### Setting biaxial strain in the (001) plane to obtain a target mean nearest-neighbour distance for Sr2ZrSnO6 (C2/m)

The aim was to find the biaxial strain in the (001) plane at which the mean nearest-neighbour distance of Sr2ZrSnO6 (C2/m) reached 2.1907 Å, within 0.0008 Å. Calculations with SevenNet-0 in SevenNet were used to answer this. The set of settings at which runs could be made was restricted to -0.75, 0, +0.75 and +1.5 %.

Starting at 0 %, the calculated value was 2.1795 Å. At this point the result was too low. It is known that stretching a crystal usually moves its atoms apart. The search therefore moved to +1.5 %, which gave 2.1909 Å. The result lay close enough to the target of 2.1907 Å, so the search stopped here. By interpolation, 2.1907 Å exactly would lie at about +1.474 %.